For 13 crystals of space group C2/c, the question is which one has a minimum direct gap of 5.4 eV, give or take 0.2 eV. The minimum direct gap of each candidate is calculated in turn with HSE06@PBE in GPAW. Before these calculations, the crystal structures had been relaxed with PBE. The following table lists the known mean atomic mass of each candidate.

| candidate | mean atomic mass (u) |
|---|---|
| GaAuS3 | 73 |
| Li2TaNbO6 | 38 |
| GeSnO3 | 48 |
| BaS2 | 67 |
| SiO2 | 20 |
| Ca3Al2N4 | 26 |
| InAuS3 | 82 |
| Na4B2O5 | 18 |
| K3GaP2 | 41 |
| NaLiGe2 | 44 |
| KBiO2 | 70 |
| Hg2As3I | 125 |
| Ta2O5 | 63 |

Guided by earlier results for crystals of space group C2/c, the search assumes that a higher mean atomic mass mostly means a smaller minimum direct gap.

For Ta2O5, the first candidate, the result is 5.1 eV. Too low. The search turns to GeSnO3, whose mean atomic mass of 48 u is lower, and finds 2.7 eV. This does not fit the rule of thumb: the result for GeSnO3 is further from the target, showing that mean atomic mass alone does not settle it. The search continues. Since the value is below the target, a candidate with a lower mean atomic mass is chosen: Na4B2O5, at 18 u. Its result is 5.4 eV. This crystal is the one that was looked for, found after three runs.